The task was to set the pressure so that K2S (antifluorite) had a maximum zone-centre phonon frequency without LO shift of 206.5 cm⁻¹, within 3.0 cm⁻¹. Calculations with PBEsol in Quantum ESPRESSO answered it. We could run the calculations at 0, 1.5, 3 and 6 GPa and at no other settings.

We started at 0 GPa. The result was 168.6 cm⁻¹.
The first run sat at the edge of the available settings, and its value came out too low. That left one side to search. 1.5 GPa came next and gave 190.9 cm⁻¹.
We drew a straight line through the last two results. It hit the target near 2.5 GPa. We ran the closest setting, 3 GPa, and got 208.4 cm⁻¹.
The result was close enough to the target of 206.5 cm⁻¹. The search ended after three runs.